Among 12 sheets that contain sulfur, an electron affinity of 5.20 eV (tolerance 0.06 eV) is sought. Each candidate is calculated in turn with HSEsol using VASP 6.6.1. The structures used here come from an earlier relaxation with PBE+D3(BJ). Earlier calculations give the band gap of each candidate:

| candidate | form | band gap (eV) |
|---|---|---|
| SnS2 | turned 180°, S over S | 2.207 |
| InS | 2 layers | 2.210 |
| In2SeS | 2 layers | 2.004 |
| Al2SeS | parallel, Se over Al | 2.393 |
| HfTiS4 | single layer | 1.090 |
| MoS2 | turned 180°, S over S | 2.160 |
| TaReS4 | single layer | 1.898 |
| Sb2S3 | 2 layers | 0.803 |
| ZrSnS4 | 2 layers | 0.920 |
| WS2 | 2 layers | 1.915 |
| ZrS2 | parallel, S over a deeper S | 1.743 |
| WMoS4 | 3 layers | 1.613 |

For sheets that contain sulfur, previous results link a larger band gap to a smaller electron affinity in most cases, which informs the next choice. The first candidate is MoS2, with a calculated electron affinity of 4.00 eV. To bring the value up, HfTiS4 is taken next, with a smaller band gap of 1.090 eV. It gives 5.45 eV. The value is above the target, so ZrS2 comes next. Its band gap, 1.743 eV, is larger, and its result is 5.20 eV. The target value 5.20 eV is met by this crystal, and the search stops.